Which thickness of a film with (11-20) faces gives InAlN2 (R3m) a surface energy of 1.51 J/m², within 0.01 J/m²? We address this with PBE calculations in Quantum ESPRESSO 7.5. Calculations are available only at 5, 6.7, 8.3 and 10 Å.

The first run, at 8.3 Å, gives 1.36 J/m².

This value is too low. One run does not show the direction, so we try 5 Å. It gives 1.51 J/m².

With this result inside the tolerance, the search stops.